Among 12 crystals that contain indium, one with an elastic constant C13 of 91.5 GPa, within 4.0 GPa, is to be found. Candidates are calculated one at a time with PET-OMAD-S in UPET.

Values of volume per atom from earlier calculations are given for each candidate in the table below.

| candidate | volume per atom (Å³) |
|---|---|
| AlIn4As5 (R3m) | 27.15 |
| GaInS3 (P6_3/mmc) | 20.94 |
| In4CuAg (I422) | 20.50 |
| ScInN2 (P4/nmm) | 11.87 |
| ScInN2 (R3m) | 14.82 |
| In4B2Sb3P3 (P3m1) | 24.05 |
| InCuAg2 (P3m1) | 16.88 |
| GaInN2 (I-42d) | 13.30 |
| Ga2InBiSb2 (P3m1) | 31.57 |
| AlIn6N7 (I-4m2) | 14.70 |
| AlGaIn4Sb6 (P3m1) | 32.62 |
| Ga3InB2P6 (P-4m2) | 17.62 |

Among crystals that contain indium, a larger volume per atom has mostly gone with a lower elastic constant C13 in earlier results. The choice is guided by this.

1. The search starts with In4B2Sb3P3, for which an elastic constant C13 of 39.8 GPa is obtained.
2. Too low. Next comes AlIn6N7, whose volume per atom is smaller (14.70 Å³). Result: 118.4 GPa.
3. The last two results, joined by a straight line, point to a volume per atom of about 17.90 Å³. Nearest among those left is Ga3InB2P6 (17.62 Å³), which gives 67.5 GPa.
4. Linear estimate: a volume per atom of about 16.24 Å³. Nearest remaining candidate: InCuAg2, at 16.88 Å³. Result: 79.8 GPa.
5. Since the last value falls short of the target, a candidate with a smaller volume per atom is chosen. ScInN2 (R3m) (14.82 Å³) gives 89.9 GPa.

With this, a crystal matching the target of 91.5 GPa is identified. The search ends here.